Tuning the minimum direct gap of K2NaCl3 (I4/mmm) by biaxial strain in the (001) plane

The workflow varies the biaxial strain in the (001) plane for K2NaCl3 (I4/mmm). It stops when the calculated minimum direct gap is within 0.01 eV of 4.86 eV. All runs use WC in FLEUR. The structures used here come from a prior relaxation with PBE. Runs are possible only at the following settings: -3, -2, -1 and 0 %.

The starting setting is 0 %. The calculated value there is 4.82 eV. An extreme setting was used first. Its result is too low. This leaves the settings on one side only. The workflow selects −2 % from them and obtains 4.90 eV. The linear estimate through the two latest points is −1.0 %. Rounded to an available setting, this is −1 %. The calculation there gives 4.86 eV. The result is close enough to the target. The search finishes after three runs.